## The strain normal to the plane of SiGe3 (P3m1) as a function of biaxial strain in the (0001) plane

Using PBEsol in GPAW, we search for the biaxial strain in the (0001) plane that gives SiGe3 (P3m1) a strain normal to the plane of -0.3 %, within 0.1 %. Calculations were possible only at -1.5, -0.75, +0.75 and +1.5 %.

At +1.5 %, the first calculation gives -0.6 %.
The value so far is too low. Since a crystal that is stretched in a plane usually gets thinner across it, the next setting should lie on the side that corrects this, so we try -0.75 %, which gives 0.3 %.
Drawing a straight line through the last two results, we expect the target at about +0.75 %. The nearest setting we can use is +0.75 %. It gives -0.3 %.
The result at +0.75 %, -0.3 %, is close enough to -0.3 %, and the search ends after three runs.

For reference, every run from this section is collected in the following table, in the order it was carried out.

| strain (%) | normal strain (%) |
|---|---|
| 1.5 | -0.6 |
| -0.75 | 0.3 |
| 0.75 | -0.3 |